We seek the pressure at which Si7Ge (Amm2) has a band gap of 0.721 eV, to within 0.008 eV. The band gap is calculated with GLLB-SC using GPAW 26.7.0. The crystal structures were relaxed beforehand with PBEsol. Consider only 0, 1.5, 3, 4.5 and 6 GPa, since runs at any other setting are not possible here.

Start with 0 GPa. The result is 0.873 eV.

The first value is too high, and it was obtained at an end of the range. Only one direction is left. Setting 1.5 GPa gives 0.833 eV.

A linear estimate based on the last two runs gives about 5.7 GPa. At 6 GPa, the nearest available setting, the result is 0.717 eV.

This lies within the tolerance, and the search ends.